## Memo: which of the crystals that contain cadmium meets the wanted mean nearest-neighbour distance

Out of 10 crystals that contain cadmium, I want one whose mean nearest-neighbour distance comes to 1.486 Å within 0.030 Å. The calculations use WC in SIESTA 5.4.2, and I do them for one candidate at a time. Known values of the mean atomic mass for all candidates:

| candidate | structure | mean atomic mass (u) |
|---|---|---|
| MgCdC2O6 | R-3 | 26 |
| Cd3PbTe4 | P-43m | 132 |
| Cd2SeS | Cm | 84 |
| CaCd2 | Imma | 88 |
| Cd4Se3S | P-43m | 90 |
| Mg3CdO4 | Cm | 31 |
| Mg2ZnCd5O8 | Pm | 50 |
| Cd5SeS4 | Cm | 77 |
| Cd5Se4S | I-4m2 | 91 |
| ZnCd3Se2S2 | Pm | 78 |

For crystals that contain cadmium, earlier results link a higher mean atomic mass to a larger mean nearest-neighbour distance in most cases. That guided which candidate I took. The first candidate is Cd5Se4S, with a mean nearest-neighbour distance of 2.620 Å. Since the result is above the target, I picked a crystal with a lower mean atomic mass: MgCdC2O6, at 26 u. It gives 1.482 Å. This is the crystal I was looking for, so the search ends here.